Target: a film height of 7.46 Å for BiSbTe3 (single layer), within 0.01 Å. Variable: strain along the line at right angles to a shortest lattice vector under uniaxial stress. Method: CHGNet 0.3.0 in the chgnet package. The settings at which a run can be performed are -1.5, -0.75, 0, +0.75 and +1.5 %, and no intermediate values are available.

The search starts at 0 %, which gives 7.53 Å.

Too high. A second run at +1.5 % is needed to see which way the value moves. It gives 7.46 Å.

The value is within the tolerance. The search ends.